A target lattice parameter a of 6.306 Å for Mg2Ge (antifluorite), within 0.003 Å, is approached by varying the pressure, with each run computed using r2SCAN+rVV10 in VASP. No settings other than 0, 0.5, 1 and 1.5 GPa were available for the calculations.

An initial run at 0 GPa yields 6.342 Å. The value obtained so far was too high. Since pressure usually shortens the lattice parameters, the search was moved to 1 GPa, where 6.307 Å was obtained. The tolerance is therefore satisfied, and the search was completed after two runs.